**The strain along [100] under uniaxial stress that gives Si2GeC (P-4m2) a chosen Fermi velocity**

Runs with PBE in GPAW search for the strain along [100] under uniaxial stress that brings the Fermi velocity of Si2GeC (P-4m2) to 7.065 ×10⁵ m/s, within 0.100 ×10⁵ m/s. At -3, -2, -1 and 0 % a run is possible, and at no other setting.

A first calculation at 0 % returns 4.739 ×10⁵ m/s.
Run one took an extreme setting and fell short. Settings on one side are all that is left. Trying -2 % gives 6.326 ×10⁵ m/s.
The last two results, joined by a straight line, point to about -2.9 %. At -3 %, the closest setting, the value is 7.107 ×10⁵ m/s.
That is within the tolerance of the target, so the search ends.